Adjustment of strain along [001] under uniaxial stress to reach the required transverse strain of Ga3Ni5 (Cmmm)

Calculations with PET-OMAD-S in UPET 0.3.1 were run to find the strain along [001] under uniaxial stress that brought the transverse strain of Ga3Ni5 (Cmmm) to −0.7 % within 0.1 %. The calculations could be set up at -2, -1, +1 and +2 % and at no other settings.

The starting point was −1 %. The result was 0.4 %.

It was known that a crystal that is stretched in one direction usually shrinks across it. As the current value was too high, the search moved to +2 %, which gave −0.7 %. This satisfied the target value, −0.7 %, within the tolerance. The search was stopped after two runs.